Using PET-MAD-S 1.6 in UPET 0.3.1, I searched for the pressure at which ScB2 (P6/mmm) has a lattice parameter c of 3.533 Å, to within 0.002 Å. The available runs cover 0, 1.5, 3 and 6 GPa and nothing in between.

The first run, at 3 GPa, gives 3.523 Å. With the value too low, I used what is known from physics: pressure usually shortens the lattice parameters. That pointed me to 1.5 GPa, and the run gave 3.534 Å. This result meets the target within the tolerance, and two runs were enough.